On the maximum zone-centre phonon frequency without LO shift of crystals that contain yttrium and the choice of a crystal with a set value

Which of 11 crystals that contain yttrium comes to a maximum zone-centre phonon frequency without LO shift of 652.32 cm⁻¹, within 20.00 cm⁻¹, was determined through successive PBEsol calculations in GPAW, one candidate per run. Values of the volume per atom from earlier calculations are available for all candidates and are given in the table.

```
candidate           volume per atom (Å³)
CsRbYTlCl6 (F-43m)                 34.95
Y4As2S3 (P-6m2)                    24.54
YVPb2O6 (Amm2)                     15.25
YTaO4 (I-4m2)                      14.55
YPbBi2 (P4/mmm)                    28.60
LuYAuOs (F-43m)                    19.91
YHfC2 (R-3m)                       13.86
LuY2ScO6 (P-6m2)                   13.83
YAl2N3 (P3m1)                      12.76
YNbO4 (P-4m2)                      11.20
YZnAgP2 (P3m1)                     18.67
```

For crystals that contain yttrium, earlier calculations indicate that the maximum zone-centre phonon frequency without LO shift is mostly lower where the volume per atom is larger. The search made use of this.

1. The search begins with LuYAuOs, which gives 177.34 cm⁻¹.
2. This is too low, so a crystal with a smaller volume per atom is taken next: YAl2N3, with a volume per atom of 12.76 Å³. It gives 771.75 cm⁻¹.
3. The straight line connecting the two most recent results reaches the target at a volume per atom of about 14.20 Å³, so YHfC2, with 13.86 Å³, is calculated next. It gives 599.75 cm⁻¹.
4. The value being too low, the search turns to LuY2ScO6, which has a smaller volume per atom (13.83 Å³). Its calculated value is 650.16 cm⁻¹.

Its result meets the target of 652.32 cm⁻¹ within the tolerance, which identifies it as the crystal sought.